# Finding the pressure that gives MgSiO3 (R-3) a chosen lattice parameter a

At which pressure does MgSiO3 (R-3) have a lattice parameter a of 4.744 Å, within 0.004 Å? Calculations with PBE in Quantum ESPRESSO provide the answer. The calculations can only be run at the following settings: 0, 3, 6, 9 and 12 GPa.

The first run, at 12 GPa, gives 4.707 Å. As pressure usually shortens the lattice parameters, and the present value is too low, the search moves towards 6 GPa. With this setting we obtain 4.743 Å. The result therefore meets the target of 4.744 Å within the tolerance, and we end the search.